The task is to find the pressure at which K2LaCuCl6 (Fm-3m) has a mean nearest-neighbour distance of 2.56 Å, give or take 0.01 Å. We use PET-OMAD-S in UPET and try one setting after another. Only 0, 2, 4, 6 and 8 GPa are available as settings for the runs, and any answer must be chosen from among them.

A first run at 0 GPa gives us 2.71 Å. Because the current value is too high, we need to push it the other way. Here a basic physical fact helps: pressure usually brings the atoms closer together. Following it, we choose 2 GPa and obtain 2.67 Å.

The last two runs define a straight line that crosses the target at around 7.5 GPa. At 8 GPa, the closest setting to that, the result is 2.56 Å. This is close enough to 2.56 Å to count as a match, so no further runs are needed. In total we made three runs.